**Finding a given density among crystals of space group P6_3/m**

Task: find which of 11 crystals of space group P6_3/m has a density of 4.186 g/cm³, within 0.100 g/cm³. Density calculated one candidate at a time with LDA in VASP. Mean atomic mass is available for every candidate:

| candidate | mean atomic mass (u) |
|---|---|
| YH3O3 | 20.0 |
| AgW3S3 | 107.9 |
| LaCl3 | 61.3 |
| KMo3S3 | 60.4 |
| Si3Sb4 | 81.6 |
| AgRu3S3 | 72.5 |
| La2Si3O9 | 36.1 |
| LaH3O3 | 27.1 |
| AgMo3S3 | 70.3 |
| KMo3Te3 | 101.4 |
| KMo3Se3 | 80.6 |

Guide for the search: in earlier results for crystals of space group P6_3/m, density mostly rises with mean atomic mass, a higher mean atomic mass going with a higher density.

AgMo3S3 first. Result 7.027 g/cm³. Too high, so the search moves to a lower mean atomic mass. La2Si3O9, with 36.1 u, gives 4.361 g/cm³. Linear estimate: mean atomic mass about 33.9 u. Closest remaining candidate LaH3O3 (27.1 u): 4.776 g/cm³. Against the heuristic: LaH3O3 is further from the target. Mean atomic mass is not all that counts. Continuing. As the last result was too high, the search moved to a lower mean atomic mass and took YH3O3 (20.0 u), giving 4.131 g/cm³. This is the crystal sought. Search closed.